### Finding a target effective electron mass among crystals that contain bismuth

This entry searches 13 crystals that contain bismuth for an effective electron mass of 0.606 mₑ, within 0.020 mₑ. Each candidate is calculated in turn with PBE+D3(BJ) in VASP 6.6.1. The table lists the band gap of each candidate, taken from earlier calculations.

```
candidate      structure  band gap (eV)
InBi2SbTeSe5          Cm          0.339
BiSbSe2Br2        P2_1/m          1.236
AuBiH4O4            P2/m          2.197
BiSb3Te3S3           R3m          0.313
BiSbTeSe2           P2/m          0.321
BiSbBr6               C2          2.285
Bi2SbAsS4I4           Pm          1.322
BiSbBr2O2           Imma          1.643
BiIO              P4/nmm          1.602
BiSeI               Pnma          1.460
Ca4BiI5           I4/mmm          1.669
Bi2Sb2Te2SeS3         Pm          0.744
BiTeI               P3m1          1.136
```

Earlier data on crystals that contain bismuth link the band gap to the effective electron mass. A larger band gap there mostly means a larger effective electron mass. This directs the search.

1. Starting with BiIO gives 0.271 mₑ.
2. Below the target. The search turns to BiSbBr6, whose band gap is 2.285 eV, a larger value. Its result is 0.606 mₑ.

This crystal is the match. The search took two runs.